The question is at which pressure the minimum direct gap of K2Te (antifluorite) reaches 3.34 eV, within 0.03 eV. We answer it with HSE06 calculations in PySCF 2.15.1. Structural relaxation was done beforehand, with r2SCAN. Keep in mind that calculations are possible at 0, 1, 2, 3 and 4 GPa and at no other settings.

At 2 GPa, the first calculation gives 3.21 eV. The value is below the target. A single run does not show the direction, so we try 4 GPa next and obtain 3.48 eV. The last two runs, joined by a straight line, point to roughly 3.0 GPa. At 3 GPa, the nearest setting available, the result is 3.35 eV. With this, the target of 3.34 eV is met within the tolerance, and the search stops.